At which thickness of a film with (11-20) faces does the surface energy of CdS (NiAs type) reach 0.31 J/m², to within 0.01 J/m²? We answer this with PET-OMAD-S calculations in UPET. Keep in mind that runs can be done only at 3.8, 7.6, 11.5 and 15.3 Å.

At 11.5 Å, the first result is 0.41 J/m².

This is too high, and one run does not tell us which way to go. A second run at 7.6 Å gives 0.31 J/m².

The result lies within the tolerance, and the search is done after two runs.